Target: a formation energy of -0.71 eV/atom, within 0.10 eV/atom. Candidates: 10 crystals of space group C222. Method: MACE-MPA-0 in MACE, one crystal per run.

The volumes per atom of the candidates, known from earlier calculations, are as follows:

```
candidate      volume per atom (Å³)
CdAuSn8                       27.15
AlGa2In3As4P2                 25.57
Cr2WSi6                       12.56
Al4Ga2SbAs4P                  23.87
Al8CoCu2Pt                    14.95
AgAuSn8                       26.32
ZrHfTi2O8                     13.21
Ta2NbAl6                      16.69
Ti8C3N                        13.20
Zr2TiNbO8                     13.78
```

Earlier results for crystals of space group C222 show that those with a larger volume per atom mostly have a higher formation energy. We use this to guide the choice of the next candidate.

Run 1: Ta2NbAl6, giving -0.19 eV/atom. To bring the value down toward the target, we try a smaller volume per atom. Zr2TiNbO8, at 13.78 Å³, gives -3.18 eV/atom. According to a straight line through the two most recent results, the target corresponds to a volume per atom of about 16.18 Å³. The candidate closest to this value is Al8CoCu2Pt, with 14.95 Å³, and it produces -0.39 eV/atom. Based on the results so far and the rule used to guide the search, the crystal we want should have a volume per atom between 13.78 Å³ and 14.95 Å³. None of the remaining untried candidates falls in that range. The closest result was that of Al8CoCu2Pt, at -0.39 eV/atom.